Which of the crystals that contain magnesium reaches a target minimum direct gap

Which of 16 crystals that contain magnesium has a minimum direct gap of 1.846 eV, within 0.200 eV? The minimum direct gap is calculated for one candidate at a time, with PBE+D3 in CP2K 2026.2. The crystal structures had been relaxed with PBE before these calculations. The table below lists the mean atomic mass of each candidate, which is already known.

| candidate | structure | mean atomic mass (u) |
|---|---|---|
| LiMgH3 | R3c | 7 |
| MgSnO3 | R32 | 38 |
| MgZn3O4 | P3m1 | 36 |
| MgZnHgTe3 | P3m1 | 112 |
| MgZn3Te2S2 | P3m1 | 67 |
| BaNa2MgP2O8 | P-3 | 28 |
| MgZnF4 | P-42_1m | 28 |
| Mg3PbF8 | Cmmm | 36 |
| MgZn3O4 | R-3m | 36 |
| MgZnAl4O8 | F-43m | 23 |
| MgZn3O4 | Amm2 | 36 |
| MgTe | zinc blende | 76 |
| MgZnO2 | Pmn2_1 | 30 |
| Mg2PBr | R3m | 40 |
| Mg5SeS4 | R3m | 33 |
| Mg2Zn5Te6S | R3m | 84 |

Earlier results indicate that, for crystals that contain magnesium, the minimum direct gap is mostly smaller where the mean atomic mass is higher. The choice of candidates follows this pattern.

The search begins with MgZnF4. Its minimum direct gap is 4.974 eV.

The result lies above the target. The next candidate therefore has a higher mean atomic mass: MgTe, at 76 u, which gives 1.873 eV.

That matches the target of 1.846 eV, so this is the crystal that was sought.